We want the strain along [1-100] under uniaxial stress at which ScInB2O6 (R-3) has a volume per atom of 10.312 Å³. A deviation of up to 0.007 Å³ is acceptable. The calculations use PET-MAD-S 1.6 in UPET. Only the settings -2.4, -1.2, 0, +1.2 and +2.4 % are open to us.

At -2.4 %, the first run yields 10.170 Å³. So far the value is too low. We know that stretching a crystal usually gives it more volume. The search therefore moves to -1.2 %. The result is 10.207 Å³.

A straight line through the last two runs reaches the target at about +2.2 %. The nearest available setting is +2.4 %. It gives 10.316 Å³. The result is close enough to 10.312 Å³. The search is complete after three runs.